### Screening crystals that contain nitrogen for a wanted density

Among 12 crystals that contain nitrogen, which one has a density of 6.3 g/cm³, within 0.1 g/cm³? We calculate the density one candidate at a time with PET-OMat-S+D3(BJ) in UPET.

For every candidate the mean atomic mass is already known, and here it is:

\begin{tabular}{lr}
\hline
candidate & mean atomic mass (u) \\
\hline
Cs2Cd3SeN2 (P6/mmm) & 89 \\
Ga3B2P4N (R3m) & 37 \\
Sc2AlInN4 (R-3m) & 36 \\
Zn2GeSnN4 (Pc) & 47 \\
Sc2GaInN4 (Pmm2) & 41 \\
AlB7N8 (Imm2) & 13 \\
ScAl2InN4 (P3m1) & 34 \\
Y3Sc4N7 (C2/m) & 39 \\
YScAlInN4 (P2/m) & 41 \\
Y3InN4 (R-3m) & 55 \\
Sc6AlGa2InN10 (Amm2) & 35 \\
Al2Ga9InN12 (P31m) & 40 \\
\hline
\end{tabular}

For crystals that contain nitrogen, earlier results show that the mean atomic mass and the density mostly rise together, with a higher mean atomic mass going along with a higher density, and that guides the search.

The first candidate is Y3Sc4N7, with a density of 5.1 g/cm³. We're below the target, so we pick Y3InN4, whose mean atomic mass of 55 u is higher. That gives 6.5 g/cm³. Following a straight line through the last two results lands at a mean atomic mass near 53 u. Zn2GeSnN4, at 47 u, is the nearest remaining match, and it gives 6.3 g/cm³. That settles it: this crystal is the one we were looking for.